Which of 12 crystals that contain germanium has an effective electron mass of 0.834 mₑ, within 0.030 mₑ? Runs with LDA (VWN) in FLEUR test one candidate at a time. The crystal structures were relaxed beforehand with PBEsol, a different method. The minimum direct gap of every candidate is known from earlier calculations:

| candidate | minimum direct gap (eV) |
|---|---|
| Si2GeSnO8 (Cmm2) | 2.394 |
| GeTeO4 (Cmmm) | 1.644 |
| Zr3Ge3N8 (R-3m) | 1.420 |
| MgGeO2 (R-3m) | 1.444 |
| ZrPtGe (half-Heusler) | 1.855 |
| Zr3GeO8 (C2/m) | 2.172 |
| BaAlGeH (P3m1) | 1.169 |
| HfNiGe (half-Heusler) | 1.183 |
| HfGeO4 (Cmmm) | 1.532 |
| GeSn3O8 (C2/m) | 0.820 |
| CsGeBr3 (cubic perovskite) | 0.362 |
| ZrGeO4 (Cmmm) | 1.290 |

Earlier results for crystals that contain germanium show a trend. Those with a larger minimum direct gap mostly have a larger effective electron mass. This guides the choice of candidates.

Run 1 is for MgGeO2. It gives 0.516 mₑ. The result is too low. Next is a crystal with a larger minimum direct gap: ZrPtGe, with 1.855 eV. It gives 1.126 mₑ. A linear estimate places the target near a minimum direct gap of 1.658 eV. The next candidate is GeTeO4 (1.644 eV), the closest of those remaining, with a result of 0.848 mₑ. It meets the target of 0.834 mₑ within the tolerance. The search stops after three runs.